Screening crystals of two elements by minimum optical phonon frequency

Target: a minimum optical phonon frequency of 129 cm⁻¹, within 8 cm⁻¹. The candidates are 14 crystals of two elements. Their minimum optical phonon frequency is calculated one by one with PBE+D4 in VASP. For each candidate, the volume per atom is known from previous calculations. The table collects these values.

| candidate | structure | volume per atom (Å³) |
|---|---|---|
| Bi2Te3 | R-3m | 33.6 |
| AlN | wurtzite | 10.4 |
| Sb2Te3 | R-3m | 31.4 |
| Bi2Se3 | R-3m | 28.1 |
| SrF2 | fluorite | 16.6 |
| BN | wurtzite | 5.9 |
| GaP | wurtzite | 20.0 |
| MgI2 | R-3m | 33.8 |
| GaSb | wurtzite | 28.5 |
| Cu2O | Pn-3m | 12.9 |
| MgZn | WC type | 18.1 |
| MgCl2 | CdI2 type | 22.3 |
| GaAs | wurtzite | 22.7 |
| AuBr | P4_2/ncm | 27.3 |

Earlier results for crystals of two elements show a trend. Those with a larger volume per atom mostly have a lower minimum optical phonon frequency. This guides the choice. The rule applies only to crystals of two elements.

1. First candidate: GaP. The calculation gives 72 cm⁻¹.
2. The value falls short. A smaller volume per atom should help. SrF2 has 16.6 Å³ and gives 207 cm⁻¹.
3. Drawn straight through the last two results, the line meets the target near 18.6 Å³ in volume per atom. MgZn comes nearest of the rest, at 18.1 Å³. The value is 134 cm⁻¹.

This is the crystal sought. The search is complete.